# The c-axis lattice thermal conductivity at 300 K across crystals of two elements and a match to the target

My goal was to find, among 9 crystals of two elements, one whose c-axis lattice thermal conductivity at 300 K comes to 65.0 W/(m K) within 7.0 W/(m K). I ran r2SCAN calculations in VASP for one candidate at a time.

The table below lists the Debye temperature of each candidate, which I took from earlier calculations.

```
candidate  structure  elastic Debye temperature (K)
Si5Sn           P3m1                          493.0
AlN              R3m                          968.5
MoN2        P6_3/mmc                          853.7
SnO2        I4_1/amd                          423.7
SnO2          rutile                          548.5
TeO3            R-3c                          621.1
SiC           P6_3mc                         1196.0
Si7Sn          I-42m                          529.9
CdS         wurtzite                          216.9
```

The choice was guided by earlier results on crystals of two elements: those with a higher Debye temperature mostly also have a higher c-axis lattice thermal conductivity at 300 K. The first crystal I calculated was Si7Sn, which gave 38.8 W/(m K). That was too low. I tried TeO3 next, with a Debye temperature of 621.1 K, which is higher, and found 77.6 W/(m K). The last two points, on a straight line, suggest a Debye temperature of about 591.5 K. Among those left, SnO2 (rutile) is nearest with 548.5 K. It came out at 61.1 W/(m K). So this is the crystal I was looking for, and I stopped after three runs.